For SiC (zinc blende), the question is what biaxial strain in the (111) plane gives a birefringence of -0.036, within 0.004. Runs at different settings were calculated in Quantum ESPRESSO 7.5 with LDA. The crystal structures used here had been relaxed beforehand with a different method, PBEsol. Calculations can only be carried out at the following settings: -2, -1, 0, +1 and +2 %.

At 0 %, the first calculation gives 0.000.
This is higher than the target. To see which direction helps, a second run is made at -1 %, with a result of 0.017.
A linear estimate from the last two runs gives about +2.1 %. The next run is therefore made at +2 %, the nearest available setting, and gives -0.036.
This is within the tolerance of the target, so the search ends here.